## Pb8SeS7 (P2/m): finding the biaxial strain in the (001) plane that gives the wanted volume per atom

We want the volume per atom of Pb8SeS7 (P2/m) to be 28.02 Å³, give or take 0.04 Å³. The setting we change is the biaxial strain in the (001) plane. Each run is a MACE-MPA-0 calculation in MACE. Pick from -1.5, -0.75, 0, +0.75 and +1.5 %. Those are the only settings we can run.

First run: at 0 %, we get 27.63 Å³. With the value too low, we look to what we know: stretching a crystal usually gives it more volume. This points to +0.75 %, which gives 27.81 Å³. Draw a straight line through the last two results. It hits the target near +1.63 %. We run at +1.5 %, the closest setting we have, and get 27.99 Å³. The search ends here, after three runs, since this result meets the target within the tolerance.